The task is to find the biaxial strain in the (001) plane at which AlGa4As5 (I-4) has a density of 4.94 g/cm³, within 0.01 g/cm³. For this, calculations are made with PBEsol in CP2K. It should be kept in mind that runs are possible at -2.4, -1.6, -0.8 and 0 % and at no other settings.

The search is started at 0 %, where 4.85 g/cm³ is obtained. So far the result is too low. It is known that stretching a crystal usually lowers its density. Accordingly, -0.8 % is tried next, and 4.89 g/cm³ is obtained. A linear estimate from the last two runs puts the target at about -1.80 %. Since the nearest setting that can be used is -1.6 %, the next run is made there. It gives 4.94 g/cm³. This is within the tolerance, so the search is complete.